Here, PBE+rVV10L calculations in VASP locate the pressure that gives ZnSiN2 (P-6m2) a Fermi velocity of 5.18 ×10⁵ m/s to within 0.01 ×10⁵ m/s. The calculations use crystal structures relaxed beforehand with another method, PBE+D3(BJ). Only the settings 0, 1.5, 3 and 6 GPa are available for this search.

Starting at 0 GPa, the calculation gives 5.02 ×10⁵ m/s. The opening run takes the outermost setting and falls short of the target. No setting lies further out, so the next candidate is 3 GPa. It gives 5.18 ×10⁵ m/s. With this result inside the tolerance, the search concludes after two runs.